Out of 14 crystals that contain oxygen, the search looks for one with a mean nearest-neighbour distance of 1.7959 Å ± 0.0200 Å. Each candidate is calculated in turn with PBEsol in VASP.

The mean atomic mass, known for all candidates, is given in the table below.

```
candidate   structure  mean atomic mass (u)
SrCaHfTaO6        I-4                  58.3
Sb2SeO2        I4/mmm                  70.9
Ba4PtO6          R-3c                  76.4
MnGa4FeO8       F-43m                  37.0
SiGeO4         Pmn2_1                  27.5
MnCoCu2O4       I-4m2                  38.1
HfSi2SnO8        P2/m                  40.1
BaSrO2         P4/mmm                  64.2
Ba2SrP2O8        R-3m                  42.5
YZrNO2           Pmma                  45.2
NaMnO2           C2/m                  27.5
Sr3ZrTi2O9      P-3m1                  39.6
MgCdSn2O6      Pmn2_1                  47.0
Sr2MnNiO6      P4/mmm                  38.5
```

The search draws on a tendency seen in earlier results for crystals that contain oxygen, where those with a higher mean atomic mass mostly also have a larger mean nearest-neighbour distance.

For YZrNO2, the first crystal calculated, the mean nearest-neighbour distance is 2.0896 Å.

As the result exceeds the target, the next candidate should have a lower mean atomic mass. SiGeO4, with 27.5 u, yields 1.8144 Å.

With this result the target of 1.7959 Å is met within the tolerance, and this crystal is therefore the answer.